The question for Si3Sn (P3m1) is at which biaxial strain in the (0001) plane its mean nearest-neighbour distance reaches 2.4484 Å, within 0.0020 Å. We answer it with revPBE calculations in ABINIT. The choice is restricted to the settings we can actually run, which are -1.6, -0.8, 0, +0.8 and +1.6 %.

The first run, at +1.6 %, gives 2.4606 Å. So far the result is too high. We know that stretching a crystal usually moves its atoms apart, so that points to +0.8 % as the next setting. It gives 2.4524 Å. Still short of the target after a step in the right direction, we continue to 0 %, which gives 2.4442 Å. Neither 0 % nor +0.8 % gets within the tolerance, although the target of 2.4484 Å lies between their results. The closer of the two is +0.8 % (2.4524 Å). Drawing a straight line between them, the target would be reached at roughly +0.41 %.

The table below lists every run from this memo in the order it was carried out.

| strain (%) | mean nearest-neighbour distance (Å) |
|---|---|
| 1.6 | 2.4606 |
| 0.8 | 2.4524 |
| 0 | 2.4442 |